In this example we have 10 crystals of two elements and want to find one whose transverse speed of sound is 2.919 km/s, within 0.100 km/s. The transverse speed of sound is calculated for one candidate at a time, using CHGNet 0.3.0 in the chgnet package.

The volume per atom of each candidate is already known from earlier calculations, and the table below lists it.

| candidate | structure | volume per atom (Å³) |
|---|---|---|
| NbN | WC type | 11.1 |
| YZn | CsCl type | 23.1 |
| TiO2 | P4_2/mnm | 10.7 |
| CaPd5 | P6/mmm | 18.6 |
| HgSe | zinc blende | 30.9 |
| HfCd2 | cubic Laves | 21.1 |
| La2O3 | P-3m1 | 16.7 |
| GeO2 | P4_2/mnm | 9.7 |
| CaNi5 | P6/mmm | 13.6 |
| MoSi2 | P6_222 | 13.6 |

For crystals of two elements, earlier results suggest that a larger volume per atom usually goes together with a lower transverse speed of sound. This gives us a useful hint about which candidate to try next.

To get started, we calculate HfCd2 and obtain 1.663 km/s. This is too low, so we next try a crystal with a smaller volume per atom: CaNi5, whose volume per atom is 13.6 Å³. It gives 2.885 km/s. This crystal therefore meets the target of 2.919 km/s within the tolerance, and the search stops after two runs.